## Biaxial strain in the (0001) plane and the minimum direct gap of Sn3TeSe5 (R3)

For Sn3TeSe5 (R3), the biaxial strain in the (0001) plane is varied until the minimum direct gap reaches 0.769 eV, within 0.005 eV. Each value comes from r2SCAN+rVV10 in the unnamed plane-wave code. Runs are restricted to -1.5, -0.75, 0, +0.75 and +1.5 %, and no other settings can be requested.

A first run at −0.75 % yields 0.816 eV. That is too high, and one run does not show which way to go, so a second run is made at 0 %. It gives 0.780 eV.

The direction was right, the step too short. At +0.75 %, further on, the result is 0.767 eV. With this result inside the tolerance, the search is complete.

All runs from this page are collected below in the order they were carried out.

| strain (%) | minimum direct gap (eV) |
|---|---|
| −0.75 | 0.816 |
| 0 | 0.780 |
| 0.75 | 0.767 |